InSe (P-6m2): finding the share of In replaced by Ga that gives a chosen lattice parameter a

Which share of In replaced by Ga brings the lattice parameter a of InSe (P-6m2) to 16.5008 Å, within 0.0400 Å? Calculations with r2SCAN+D3(BJ), carried out in VASP, settle this. Calculations can be run only at the settings 0, 12.5, 50, 87.5 and 100 %.

We begin at 100 %. The result is 16.0517 Å. The opening run sat at one end of the range of settings. Its value is too low. This leaves only the settings on one side. The search continues with 87.5 %, which yields 16.1430 Å. A straight line through the last two runs reaches the target at about 39 %. The nearest available setting is 50 %, and it gives 16.5160 Å. The result falls within the tolerance around the target. The search is complete after three runs.

The complete sequence of runs is given in the table that follows. Each row corresponds to one run, in chronological order.

| share replaced (%) | a (Å) |
|---|---|
| 100 | 16.0517 |
| 87.5 | 16.1430 |
| 50 | 16.5160 |